At what biaxial strain in the (0001) plane does Zr (hcp) reach a density of 6.579 g/cm³, to within 0.020 g/cm³? Calculations with r2SCAN in VASP answer this. Only the settings -3.6, -2.4, -1.2 and 0 % are available for runs.

At -1.2 %, the first value obtained is 6.540 g/cm³. The current value is too low. It is known that stretching a crystal usually lowers its density, so -2.4 % is the sensible next step. The run at -2.4 % gives 6.635 g/cm³. Since -2.4 % and -1.2 % are next to each other among the settings and the target of 6.579 g/cm³ lies between their results, there is nothing further to try. Neither is within the tolerance. The nearer result is 6.540 g/cm³, for -1.2 %, and a straight line between the two reaches the target at about -1.7 %.